The task is to pick, from 12 crystals that contain potassium, a crystal whose maximum zone-centre phonon frequency without LO shift is 749.3 cm⁻¹, within 30.0 cm⁻¹. The maximum zone-centre phonon frequency without LO shift is computed with MACE-MPA-0+D3(BJ) in MACE, one candidate after another.

Earlier calculations give the bulk modulus for every candidate, listed below.

```
candidate,structure,bulk modulus (GPa)
KScSn2O6,Amm2,125.9
K2LaAlTe4,C2/m,30.7
KLiTa2O6,Cmmm,136.2
RbK5I6,C2/m,13.3
KYSi2O6,I-42m,228.2
KScZr2O6,Amm2,129.3
KBH8O7,P-1,21.0
RbK5Br6,C2/m,17.2
KLaHf2O6,Pmm2,153.9
K3Ca2SbO6,Fddd,77.8
KHf2BiO6,Amm2,139.5
KScTi2O6,P4/mmm,188.2
```

Among crystals that contain potassium, the earlier results show a trend: a higher bulk modulus mostly comes with a higher maximum zone-centre phonon frequency without LO shift. This tells us where to look.

The first candidate, KScZr2O6, gives 789.5 cm⁻¹. That is too high, so the next candidate should have a lower bulk modulus: KScSn2O6, with 125.9 GPa. It gives 761.6 cm⁻¹. With this result the crystal counts as a match for 749.3 cm⁻¹, and no further candidates need to be checked.